Selection of crystals of three elements by band gap

Among 10 crystals of three elements, one is sought whose band gap equals 2.1 eV, to within 0.1 eV. Candidates are calculated one after another with PBEsol, using GPAW 26.7.0. The following table lists the candidates together with their mean atomic mass, which is already known.

| candidate | structure | mean atomic mass (u) |
|---|---|---|
| Zr3SnO8 | Pm-3m | 43.36 |
| LiSc2Rh | Heusler | 49.94 |
| GeSn3O8 | P-4m2 | 46.40 |
| YWN3 | C2/c | 62.95 |
| MgSO4 | Cmcm | 20.06 |
| Mn2NiPt | P4/mmm | 90.91 |
| Hf4CN3 | Cmmm | 96.00 |
| Ti2MoSi6 | C222 | 40.02 |
| CaCN2 | R-3m | 20.03 |
| Al2CdPt | P-3m1 | 90.36 |

Earlier results for crystals of three elements show that those with a higher mean atomic mass mostly have a smaller band gap, and this tendency guides the choice of candidates. The search begins with Mn2NiPt, for which the calculation gives 0.0 eV. As the result is too low, YWN3 is chosen next, its mean atomic mass of 62.95 u being lower. It produces 2.3 eV. This result is too high, so a crystal with a higher mean atomic mass is taken next: Al2CdPt, whose mean atomic mass is 90.36 u. It gives 0.0 eV. The search ended without a match. The results obtained and the rule that guided the search indicate that the sought crystal would have a mean atomic mass between 62.95 u and 90.36 u, yet none of the remaining candidates falls within that range. The closest result was that of YWN3, at 2.3 eV.